We want to find the pressure at which the band gap of KLaHf2O6 (Fm-3m) reaches 2.88 eV, within 0.01 eV. We answer this with calculations using PBE in SIESTA 5.4.2. The structures used here come from an earlier relaxation with r2SCAN. The runs are limited to 0, 3, 6, 9 and 12 GPa.

We start at 0 GPa. The result is 2.64 eV. The search started at one end of the range, and the result was too low. That leaves only the settings on one side. I chose 3 GPa for the next run. The result was 2.71 eV.

A linear estimate from the last two runs gives about 10.3 GPa. The closest setting we have is 9 GPa. The run there gives 2.82 eV. Fitting a straight line to the last two runs, we expect the target at about 12.3 GPa. We run at 12 GPa, as close as we can get. The result is 2.88 eV. So the target of 2.88 eV is met within the tolerance. It took four runs.

All the runs described above are listed here in order.

```
pressure (GPa),band gap (eV)
0,2.64
3,2.71
9,2.82
12,2.88
```